To find the shear strain ε_xy at which HfC (rock salt) has an energy above the undeformed crystal of 5.4 meV/atom, within 0.5 meV/atom, a series of PBE calculations was run in the unnamed code. Only the settings +0.29, +0.57, +0.86, +1.14, +1.43, +1.71 and +2 % were available for the runs.

At +0.57 %, the first calculation gives a value of 0.9 meV/atom. At this point the result is too low. It is known that the energy rises as the crystal is deformed further. This points the search toward +1.14 %, where the value is 3.5 meV/atom. The last step brought the value closer but not far enough, so +1.43 % is tried next, with a result of 5.5 meV/atom. That value is close enough to the target of 5.4 meV/atom, and no further runs are needed.